### Screening crystals of space group R3m for a wanted value of the minimum direct gap

The minimum direct gap is to be calculated with optB86b-vdW in VASP 6.6.1, one crystal at a time, until one of 9 crystals of space group R3m is found with a value of 0.242 eV, within 0.050 eV. The table gives the known mean atomic mass of all candidates.

| candidate | mean atomic mass (u) |
|---|---|
| KNbO3 | 36 |
| Mg2Zn3SeS4 | 45 |
| GaBSbAs | 69 |
| La4Te3S3 | 103 |
| ZnSnTe2 | 110 |
| ZnSnSe2 | 86 |
| InSe | 97 |
| GaInP2 | 62 |
| ZnSnS2 | 62 |

A guide for the search comes from earlier results for crystals of space group R3m. Within this group, a higher mean atomic mass mostly goes with a smaller minimum direct gap. Mg2Zn3SeS4 is calculated first, and its minimum direct gap is 1.759 eV. Since the value is too high, the next crystal should have a higher mean atomic mass. The choice is InSe, at 97 u, and it yields 0.226 eV. This meets the target: InSe gives 0.226 eV. In all, two runs were needed.